At which biaxial strain in the (001) plane does the volume per atom of Cr2CdS4 (spinel) come to 19.671 Å³, within 0.010 Å³? We find out with PET-OMat-S in UPET. We can run the calculation only at -1, -0.5, 0, +0.5 and +1 %.

At 0 % the calculation gives 19.612 Å³.
Our current result is too low. Because stretching a crystal usually gives it more volume, we choose +0.5 % next. That run gives 19.672 Å³.
This is close enough. We end the search here.